### A target band gap among crystals of space group Cc

One of 11 crystals of space group Cc is to be found whose band gap is 2.2 eV, to within 0.1 eV. PBE calculations in CP2K treat one candidate at a time. Before these calculations, each structure was relaxed with r2SCAN. Known beforehand is the mean atomic mass of every candidate:

```
candidate,mean atomic mass (u)
YNbMn2O6,38.8
SiGeSnS6,45.8
SiGeSnTe6,109.4
YNbCd2O6,50.3
WMoN2,77.0
YMg2NbO6,32.6
Al3Sb2As,66.6
YNbZn2O6,40.9
Mg2TiGeO6,26.5
Mg2HfGeO6,39.6
Ca2YNbO6,35.8
```

In earlier results for crystals of space group Cc, mean atomic masses and band gaps mostly move in opposite directions. A higher mean atomic mass thus suggests a smaller band gap.

First candidate: YNbZn2O6, with 3.1 eV. The value exceeds the target, so the choice moves to a higher mean atomic mass. YNbCd2O6 (50.3 u) gives 2.7 eV. Drawing a straight line through the last two results gives a mean atomic mass of about 62.0 u. The closest remaining crystal is Al3Sb2As, at 66.6 u, with 1.2 eV. All three runs are done, and none gives the wanted crystal. By the search rule and the results, its mean atomic mass should be between 50.3 u and 66.6 u, but no untried candidate falls there. The closest result was 2.7 eV, for YNbCd2O6.